The aim is to find the biaxial strain in the (001) plane at which the density of Ta3N5 (Cmcm) reaches 10.38 g/cm³, within 0.02 g/cm³. Calculations with PBEsol in VASP 6.6.1 answer this. The calculations are available only at the following settings: -3, -2, -1 and 0 %.

The search begins at 0 %, which gives 10.01 g/cm³.

The last result was too low. The correction follows from the fact that stretching a crystal usually lowers its density. The next run was made at −1 %. This gave 10.13 g/cm³.

A straight line through the last two runs reaches the target at about −3.1 %. The nearest available setting is −3 %, which gives 10.37 g/cm³.

The target was 10.38 g/cm³, and this result lies within the tolerance. The search therefore ends.